# ZrHfTe2Se2 (single layer) and biaxial strain in its plane: a step-by-step search for a wanted film height

Our question is at what biaxial strain in its plane the film height of ZrHfTe2Se2 (single layer) reaches 3.34 Å, allowing a tolerance of 0.01 Å. To answer it, we run calculations with PBE in VASP 6.6.1. Only -0.8, 0, +0.8 and +1.6 % are available as settings for the runs, and any answer must be chosen from among them.

The first run is made at 0 % and gives a value of 3.39 Å.

The value is above the target. Since one run does not show the direction, we try -0.8 % next and get 3.42 Å.

A straight line through the last two runs reaches the target at about +1.33 %. The nearest setting available is +1.6 %, and it gives 3.34 Å.

That result is close enough to the target, 3.34 Å, and the search ends after three runs.